Screening of crystals that contain nitrogen for a chosen formation energy

Goal: a formation energy of -0.295 eV/atom (tolerance 0.040 eV/atom) among 11 crystals that contain nitrogen. Method: LDA in CP2K, one candidate per run. For each candidate, the volume per atom from earlier calculations is as follows.

| candidate | structure | volume per atom (Å³) |
|---|---|---|
| AlGa2InPN3 | Pm | 13.9 |
| VMoN2 | P-3m1 | 9.0 |
| Al10GaInP6N6 | P1 | 14.9 |
| Al2In4P3N3 | Cm | 17.8 |
| Al3BSb2N2 | Pm | 16.0 |
| Ga3InAsN3 | P3m1 | 14.6 |
| ScAlInN3 | Cm | 12.8 |
| GaB3P2N2 | P-6m2 | 13.2 |
| In4N3F3 | C2 | 13.8 |
| Sc5AlN6 | P31m | 12.3 |
| MgSiN2 | P3m1 | 10.7 |

I guide the choice by a trend seen in earlier results for crystals that contain nitrogen: those with a larger volume per atom mostly have a higher formation energy. Starting candidate: In4N3F3, result -1.088 eV/atom. The result is below the target. Next came Al2In4P3N3, with a larger volume per atom of 17.8 Å³, which gave -0.321 eV/atom. This crystal is the one I was looking for.